We searched among 9 crystals of space group P-6m2 for one with a minimum optical phonon frequency of 31 cm⁻¹, within 3 cm⁻¹, calculating the minimum optical phonon frequency with MACE-MPA-0 in MACE 0.3.16 for one candidate at a time.

The candidates and their bulk modulus, taken from earlier calculations, are summarised in the following table.

<table>
<tr><th>candidate</th><th>bulk modulus (GPa)</th></tr>
<tr><td>Na6CS</td><td>20.29</td></tr>
<tr><td>ZrHfN2</td><td>248.58</td></tr>
<tr><td>InAgPb2</td><td>35.35</td></tr>
<tr><td>GaFe2Si</td><td>137.40</td></tr>
<tr><td>Zr6AlSiC4</td><td>174.39</td></tr>
<tr><td>Ti4SiGe</td><td>160.07</td></tr>
<tr><td>Cs3ICl2</td><td>12.37</td></tr>
<tr><td>InCoSn2</td><td>60.44</td></tr>
<tr><td>Nb2P3</td><td>158.75</td></tr>
</table>

For crystals of space group P-6m2, a higher bulk modulus has mostly been found alongside a higher minimum optical phonon frequency in earlier results, which informed the order in which candidates were examined. We began with Zr6AlSiC4, for which the calculation yields 63 cm⁻¹. This is above the target, so we turned to a crystal with a lower bulk modulus, namely GaFe2Si (137.40 GPa), which gives 82 cm⁻¹. Against the rule of thumb, GaFe2Si yields a value further from the target, so the bulk modulus alone cannot account for the trend. We continued with the candidates still left. As the value lies above the target, the search continued with InAgPb2, which has a lower bulk modulus of 35.35 GPa and gives 29 cm⁻¹. With agreement within the tolerance, this crystal is the one sought, found after three runs.